The question was which of 12 crystals that contain selenium had a formation energy of −0.3683 eV/atom, within 0.0300 eV/atom. The formation energy was calculated for one candidate at a time with RPBE in SIESTA. The candidates are listed below with their known mean atomic mass.

| candidate | mean atomic mass (u) |
|---|---|
| Mg2ZnCdSe4 (P4mm) | 68 |
| Hg5TeSe2S2 (R3m) | 135 |
| Mg2PbSe3 (P-3m1) | 82 |
| Mg2HgSe3 (P-3m1) | 81 |
| ZnCd3Hg2Se5S (P3m1) | 103 |
| ZnBe3Se3S (R3m) | 45 |
| Pd6Bi3SbSe4 (Cm) | 122 |
| Hg4TeSe3 (P-43m) | 146 |
| Mg4Se3S (R3m) | 46 |
| Al5AgSe8 (F-43m) | 62 |
| MgHgTeSe (R3m) | 108 |
| Cd3Pb3Te3Se2S (Cm) | 128 |

The choice of candidates followed earlier results for crystals that contain selenium, in which a higher mean atomic mass mostly came with a higher formation energy.

For the first candidate, MgHgTeSe, the result was −0.6621 eV/atom.

The result was too low, so a crystal with a higher mean atomic mass was taken next: Hg4TeSe3, whose mean atomic mass is 146 u. It gave −0.3882 eV/atom.

This crystal matched the target of −0.3683 eV/atom, and the search was ended after two runs.